The aim is to identify which of 13 crystals that contain antimony has a band gap of 5.498 eV, within 0.200 eV. The band gap is calculated for one candidate at a time, using PBE0@PBE in GPAW 26.7.0. The geometries were taken from an earlier relaxation carried out with PBE.

The mean atomic mass is already known for each candidate and is listed in the following table.

| candidate | mean atomic mass (u) |
|---|---|
| GaSbO4 (P3_121) | 42.58 |
| Al4Ga2Sb4AsP (P3m1) | 70.03 |
| Sr3LiSbO6 (R-3c) | 44.32 |
| Cs2AgSbCl6 (Fm-3m) | 70.81 |
| TlSbO3 (R-3) | 74.83 |
| Li2TaSbO6 (R3) | 41.26 |
| Al2InSb3 (P3m1) | 89.01 |
| TaSbO5 (Pm) | 54.67 |
| InGe2SbTe5 (Cm) | 113.32 |
| KSbO3 (R-3) | 41.77 |
| Al4SbAs2P (Pmm2) | 51.31 |
| Sr2InSbN4 (C2/m) | 58.48 |
| BaMg2Sb2 (P-3m1) | 85.89 |

For crystals that contain antimony, previous results indicate that the band gap is mostly smaller where the mean atomic mass is higher. The next candidate is chosen on this basis. The search begins with Al4Ga2Sb4AsP. Its band gap is calculated to be 1.315 eV. As the result is too low, a candidate with a lower mean atomic mass is taken next. For Li2TaSbO6 (41.26 u), the calculation gives 5.504 eV. With this result the search is complete after two runs. The crystal matches 5.498 eV within the tolerance.